# Looking for the strain along a shortest lattice vector under uniaxial stress that gives B2PN (single layer) the wanted electron affinity

Looking for the strain along a shortest lattice vector under uniaxial stress that puts the electron affinity of B2PN (single layer) at 3.15 eV to within 0.01 eV, using PBE calculations in CP2K. The available settings are limited to -1.6, -0.8, 0, +0.8 and +1.6 %, and the answer must be sought among these.

At 0 % the first run comes out at 3.17 eV. Too high so far. To see which direction helps, a second run at -0.8 %: 3.15 eV. Close enough to 3.15 eV, so we're done.